Here I determine the pressure at which Ca3Ga (Fm-3m) reaches a mean nearest-neighbour distance of 3.303 Å, within 0.010 Å, by calculation with MACE-MPA-0 in MACE 0.3.16. Runs are only possible at 0, 2, 4 and 6 GPa.

I start at 6 GPa, which gives 3.185 Å. So far the value is too low. From physics, pressure usually brings the atoms closer together. I therefore continue with 4 GPa, and the result is 3.236 Å.

I draw a straight line through the last two results. It meets the target near 1.4 GPa, so I run at 2 GPa, the closest setting, and get 3.302 Å. I am now within the tolerance of the target and stop after three runs.

The table below lists every run I made, in the order I made them.

```
pressure (GPa)  mean nearest-neighbour distance (Å)
6                                             3.185
4                                             3.236
2                                             3.302
```